At which biaxial strain in the (0001) plane does the density of AlIn5N6 (P3m1) come to 6.594 g/cm³, within 0.010 g/cm³? Calculations with PET-MAD-S 1.6 in UPET answer the question. A run is possible at -1.5, -0.75, 0, +0.75 and +1.5 %, and at no setting in between or beyond.

The search begins at 0 %, which gives 6.461 g/cm³. Because the value is too low and stretching a crystal usually lowers its density, the search chooses −1.5 % next. That run returns 6.588 g/cm³. That matches the target of 6.594 g/cm³ within the tolerance, and the search ends after two runs.